The question is which of 11 crystals that contain hafnium has an effective hole mass of 2.0 mₑ, within 0.1 mₑ. The effective hole mass is calculated for one candidate at a time with HSE06 in VASP 6.6.1.

For each candidate, minimum direct gap is already known from earlier calculations and is listed here:

```
candidate,structure,minimum direct gap (eV)
HfZnN2,R-3m,3.8
HfSiS4,I4_1/amd,2.9
Ca2HfO4,I4/mmm,5.5
HfCd2Cu4SnS8,Amm2,1.7
HfS2,Pca2_1,2.3
SrHfO3,I4/mcm,5.7
HfO2,P2_1/c,5.7
HfIrAs,half-Heusler,0.4
HfCd4SiO8,P2/m,2.8
HfPbN2,P4/nmm,1.3
HfSe2,P4_2/nmc,0.9
```

Previous results on crystals that contain hafnium were used as a guide. For these, a larger minimum direct gap has mostly been accompanied by a larger effective hole mass.

Ca2HfO4 was calculated first and gives 1.3 mₑ. As the result is below the target, SrHfO3 was chosen next for its larger minimum direct gap (5.7 eV). This gives 2.0 mₑ. The search therefore stops here, since this is the crystal that was sought.